Adjustment of the band gap of MgZnPbS3 (Imm2) by variation of pressure

This section determines the pressure required for MgZnPbS3 (Imm2) to reach a band gap of 1.74 eV within 0.02 eV. All runs were performed in GPAW at the PBE0@PBE level. The geometries were taken from an earlier relaxation with PBE. No settings other than 0, 2, 4 and 6 GPa are accessible in the calculations.

The search was started at 0 GPa, where a value of 1.96 eV was obtained. The first run was made at the extreme end of the available settings, and its result was too high. Only settings on one side therefore remain, and 2 GPa was taken next. It gave 1.85 eV. A straight line through the last two runs reaches the target at about 4.0 GPa. The nearest available setting, 4 GPa, gave 1.75 eV. This is within the tolerance of the target, and the search was ended after three runs.

The sequence of runs is reproduced in the table that follows.

| pressure (GPa) | band gap (eV) |
|---|---|
| 0 | 1.96 |
| 2 | 1.85 |
| 4 | 1.75 |